# Identifying a crystal with the required transverse speed of sound from among crystals that contain antimony

This memo sets out a search among 13 crystals that contain antimony for a transverse speed of sound of 1.28 km/s within 0.04 km/s, calculating one candidate at a time with PET-OMAD-S in UPET 0.3.1. The mean nearest-neighbour distance of each candidate is known from earlier calculations and is listed below.

| candidate | mean nearest-neighbour distance (Å) |
|---|---|
| In3SbAs2 (Cm) | 2.67 |
| K4Mg4Sb3P (I4mm) | 3.00 |
| LiBeSb (P4/nmm) | 2.62 |
| YPtSb (half-Heusler) | 2.83 |
| TiCoSb (half-Heusler) | 2.52 |
| YSc3Pt4Sb4 (P-43m) | 2.74 |
| Al2In2Sb3As (Fmm2) | 2.60 |
| Al6Sb2AsP3 (P3m1) | 2.43 |
| Sn2SbBr (P-6m2) | 3.10 |
| ScNiSb (half-Heusler) | 2.61 |
| Al3GaSb4 (P-4m2) | 2.66 |
| Ga4SbAs2P (R3m) | 2.44 |
| Al2Ga3InSb6 (P31m) | 2.66 |

For crystals that contain antimony, previous results indicate that the transverse speed of sound is mostly lower where the mean nearest-neighbour distance is larger. The choice of the next candidate follows this trend. The first calculation, for LiBeSb, yields 2.23 km/s. The value exceeds the target. We therefore moved to K4Mg4Sb3P, whose mean nearest-neighbour distance is larger at 3.00 Å, and obtained 2.21 km/s. Since the value is too high, the search moves to a larger mean nearest-neighbour distance and takes Sn2SbBr (3.10 Å), which yields 1.30 km/s. This is the crystal sought, and the search ends after three runs.